**Matching a target mean nearest-neighbour distance of ScVMo2 (P2/m) through adjustment of the biaxial strain in the (010) plane**

Calculations with PBEsol in GPAW 26.7.0 are used to find the biaxial strain in the (010) plane at which the mean nearest-neighbour distance of ScVMo2 (P2/m) matches 2.633 Å, with a tolerance of 0.003 Å. Runs were possible at -1.5, 0, +1.5 and +3 % only, and the discussion below is confined to these settings.

The search begins at -1.5 %, where the result is 2.674 Å. The value obtained at the extreme setting used first is too high. This leaves only the settings on one side to be examined, beginning with 0 %, for which the calculation gives 2.652 Å. A linear estimate based on the last two runs places the target near +1.3 %. The closest setting that can be used is +1.5 %, and there the result is 2.633 Å. This is sufficiently close to the target value of 2.633 Å, and the search ends here.